### A crystal with a chosen minimum direct gap among crystals of space group Cmmm

Which of 9 crystals of space group Cmmm has a minimum direct gap of 4.2 eV, within 0.1 eV? Each candidate is calculated in turn. The calculations use PBE0 in VASP 6.6.1. Before these calculations, the structures had been relaxed with r2SCAN.

The table below gives the known mean atomic mass of each candidate.

| candidate | mean atomic mass (u) |
|---|---|
| YSc2GaN4 | 38 |
| YSc2InN4 | 44 |
| La4PtO8 | 68 |
| HfSn2Pb3O9 | 79 |
| La4NiO8 | 57 |
| YSc2AlN4 | 33 |
| HfTi2Pb3O9 | 69 |
| La4PdO8 | 61 |
| Zr2HfPb3O9 | 75 |

Earlier results cover crystals of space group Cmmm. In them, a larger minimum direct gap usually accompanies a higher mean atomic mass. That trend guides which candidate comes next. La4NiO8 is calculated first. Its minimum direct gap is 2.8 eV. That is too low. The next candidate has a higher mean atomic mass. It is Zr2HfPb3O9, with a mean atomic mass of 75 u. It gives 4.2 eV. This is the crystal sought. The search is complete.